To find a crystal with an electron affinity of 4.2 eV, within 0.1 eV, candidates from a set of 10 films with (110) faces that contain tellurium are calculated one by one. The calculations use PBEsol in VASP.

The following table collects the band gap of the candidates, as found in earlier calculations.

| candidate | crystal structure | film | band gap (eV) |
|---|---|---|---|
| LiTeH(110) | Pmc2_1 | 11.2 Å | 2.21 |
| Pb2TeS(110) | P4/mmm | 9.4 Å | 0.15 |
| CdTe(110) | zinc blende | 20.6 Å | 1.03 |
| Cd2TeSe(110) | – | 9 Å, Te at the surface | 1.21 |
| LiAgTe(110) | half-Heusler | 4.6 Å | 1.44 |
| Ge2Sb2Te5(110) | P-1 | 10.1 Å | 0.24 |
| PtSnTe4(110) | Imma | 5.7 Å | 0.49 |
| Zr3Sn3Te2S10(110) | – | 8 Å, Te at the surface | 0.30 |
| Li2Te(110) | antifluorite | 11.5 Å | 2.53 |
| Pb4TeSe2S(110) | P4mm | 9.2 Å | 0.47 |

Within films with (110) faces that contain tellurium, previous results show an opposite trend between the two properties: as the band gap increases, the electron affinity mostly decreases. The next candidate is chosen with this in mind.

The search starts with LiTeH(110), whose electron affinity turns out to be 2.8 eV. That is below the target. The next candidate therefore has a smaller band gap: CdTe(110), at 1.03 eV, which gives 4.2 eV. CdTe(110) meets the target with 4.2 eV. The search took two runs.